Adjusting the pressure to reach a target maximum zone-centre phonon frequency without LO shift in Ta3NbO10 (Amm2)

I looked for the pressure at which Ta3NbO10 (Amm2) has a maximum zone-centre phonon frequency without LO shift of 1020.9 cm⁻¹, allowing 2.0 cm⁻¹ either way, using PET-MAD-S 1.6 in UPET. Only the settings 0, 1.5, 3 and 4.5 GPa can be run, and no values in between.

A first run at 0 GPa gave a value of 998.7 cm⁻¹. 3 GPa was tried next, because the first run, made at the end of the range of settings, gave a value that was too low and left candidates on one side only. It gave 1021.6 cm⁻¹. As this is within the tolerance, no further runs were needed. The search took two runs in total. Interpolating between the runs, exactly 1020.9 cm⁻¹ would be reached at about 2.91 GPa.